Adjusting biaxial strain in the (100) plane to reach a target density for Ga8Se5S3 (Cm)

At which biaxial strain in the (100) plane does the density of Ga8Se5S3 (Cm) equal 4.90 g/cm³, within 0.01 g/cm³? SevenNet-l3i5+D3(BJ) calculations in SevenNet 0.13.0 are used to answer this. Runs are available at -3.6, -2.4, -1.2 and 0 % and at no intermediate or further settings.

Starting at -2.4 %, the calculated value is 4.82 g/cm³. Because stretching a crystal usually lowers its density, a value that is too low indicates which side to search. The next setting was -3.6 %, and the result was 4.90 g/cm³. The result is within the tolerance, which ends the search. In total, two runs were needed.